# Setting strain along [001] under uniaxial stress so that TaW (Cmmm) has the wanted density

Question: at which strain along [001] under uniaxial stress does the density of TaW (Cmmm) reach 18.215 g/cm³, within 0.007 g/cm³? Answered with EAM calculations in LAMMPS 22 Jul 2025. Only the settings -2.25, -1.5, -0.75 and 0 % are open for runs.

Initial setting 0 % gives 18.066 g/cm³. Current value: too low. It is known that stretching a crystal usually lowers its density. This points to -1.5 % as the next setting, and it gives 18.166 g/cm³. Drawing a straight line through the last two results gives about -2.23 %. -2.25 % is the nearest setting and yields 18.212 g/cm³. This meets the target within the tolerance, and no further runs are needed.